### A worked search: matching a target band gap among crystals of three elements

We want to find, among 11 crystals of three elements, a crystal with a band gap of 5.0 eV, allowing 0.1 eV either way. The band gap is calculated for one candidate after another with PBE0@PBE in GPAW 26.7.0. The structures used here were relaxed beforehand with PBE, another method.

Before starting, it helps to list what we already know: the mean atomic mass of every candidate.

| candidate | structure | mean atomic mass (u) |
|---|---|---|
| AlAgSe2 | I-42d | 73.2 |
| Si3Ge3N8 | C2 | 29.6 |
| AlGa2As3 | I-4m2 | 65.2 |
| SnPbTe2 | C2/m | 145.3 |
| NaLuS2 | R-3m | 65.5 |
| Si5PbN8 | R-3m | 32.8 |
| Hf3SnO8 | Pmm2 | 65.2 |
| NaNbO3 | Amm2 | 32.8 |
| Al2CdTe4 | I-4 | 96.7 |
| GaAl3N4 | Pm | 25.8 |
| Ga3As2P | Cm | 65.0 |

Earlier results for crystals of three elements show that those with a higher mean atomic mass mostly have a smaller band gap. We can use this to guide our choice.

Starting with NaLuS2, we get a band gap of 4.1 eV.

Too low. The next candidate should have a lower mean atomic mass, so we take Si5PbN8, at 32.8 u, and get 2.8 eV.

With Si5PbN8, the search moved away from the target despite the rule of thumb. The mean atomic mass does not decide everything, and we continue. To bring the value up toward the target, we try GaAl3N4, with a lower mean atomic mass of 25.8 u. The result is 5.4 eV.

The result is above the target. Following the rule of thumb, we move to a higher mean atomic mass and choose Si3Ge3N8 (29.6 u), which gives 4.9 eV.

This lies within the tolerance, so the search ends with this crystal.